## Screening crystals that contain lithium for a chosen density

We have 12 crystals that contain lithium, and we want the one whose density comes to 2.7 g/cm³, give or take 0.3 g/cm³. Each candidate gets its own PBE calculation in VASP.

For every candidate we already know the mean atomic mass, listed below.

| candidate | mean atomic mass (u) |
|---|---|
| Na3LiNb4O12 (R3) | 31.98 |
| LiAlW2O8 (P2) | 44.13 |
| LiPd3 (Cu3Au type) | 81.55 |
| Li2ZnCl4 (spinel) | 31.58 |
| Na2LiNbO4 (P-6m2) | 26.23 |
| LiAgH2O2 (Pm) | 24.80 |
| Li2BiSbO6 (P4/m) | 44.06 |
| Li3ScMo2As2O14 (P-1) | 28.70 |
| Li4MgHg3 (Im-3m) | 81.73 |
| LiAu (NiAs type) | 101.95 |
| Na3Li3Bi2 (P3m1) | 63.47 |
| Li3As (P6_3/mmc) | 23.94 |

We can use a trend from earlier results: among crystals that contain lithium, the mean atomic mass and the density mostly rise together. So when the density should be higher, we pick a candidate whose mean atomic mass is higher. We start with Na3Li3Bi2, and its density comes out as 4.0 g/cm³. Too high. LiAlW2O8, whose mean atomic mass is 44.13 u, is lower in mean atomic mass and gives 6.9 g/cm³. LiAlW2O8 doesn't follow the rule of thumb, since its result lies further from the target. So there is more to it than the mean atomic mass. Since the result is above the target, I picked a crystal with a lower mean atomic mass: Li3As, at 23.94 u. It gives 2.5 g/cm³. So this crystal is the one we wanted, and we are done.